Among 11 crystals that contain barium, I wanted to find one with a mean nearest-neighbour distance of 3.11 Å, allowing 0.05 Å. Rather than calculating all of them, I computed the mean nearest-neighbour distance with PET-OMAD-S in UPET for one candidate after another. The candidates and their known mean atomic masses are as follows.

```
candidate            mean atomic mass (u)
Ba2YTi3O8 (P4/mmm)                  45.37
BaNi2P2 (I4/mmm)                    63.33
Ba4Te3S (Pm-3m)                    120.52
BaCaWMoO8 (I-4)                     48.77
Ba2TaBiO6 (C2/m)                    76.06
Ba2ClF3 (Pn-3m)                     61.18
BaGe (Cmcm)                        104.98
BaHfH6 (R-3m)                       40.23
Ba2LiOsO6 (Fm-3m)                   56.78
BaSrNbAlO6 (F-43m)                  44.08
BaScIr6Si4 (P6/mmm)                120.66
```

To choose among the candidates, I rely on a trend seen in earlier results for crystals that contain barium: where the mean atomic mass is higher, the mean nearest-neighbour distance is mostly larger as well.

I began with BaSrNbAlO6, for which the mean nearest-neighbour distance comes out as 2.11 Å.

The result is below the target. Moving to a higher mean atomic mass, I took BaGe, at 104.98 u, which gives 3.01 Å.

A linear estimate from the last two results places the target near a mean atomic mass of 111.75 u. The closest remaining candidate is Ba4Te3S (120.52 u), which gives 3.41 Å.

The search therefore ends without a match. Taken together with the rule I followed in choosing candidates, the results so far place the wanted crystal at a mean atomic mass between 104.98 u and 120.52 u, yet none of the candidates I have not tried falls in that interval. The nearest result came from BaGe, at 3.01 Å.